At which shear strain between [11-20] and [0001] does the mean nearest-neighbour distance of ScTaN2 (P6_3/mmc) come to 2.212 Å, within 0.002 Å? This question is addressed by PBE calculations performed with VASP 6.6.1. Runs are available exclusively at 0, +0.75, +1.5 and +2.25 %, and no intermediate settings were examined.

Starting at 0 %, we obtain 2.217 Å. The starting setting lay at the end of the available range and produced a value that was too high. Only settings on one side are thus admissible, and +1.5 %, tested next, gives 2.202 Å.

The last two runs, joined by a straight line, indicate a setting of about +0.50 %. The nearest available choice is +0.75 %, returning 2.209 Å. No admissible setting is found: 0 % and +0.75 % are neighbouring settings whose results bracket 2.212 Å, but neither lies within the tolerance. The nearest result, 2.209 Å, is obtained with +0.75 %, and a straight line between the two results reaches the target at about +0.47 %.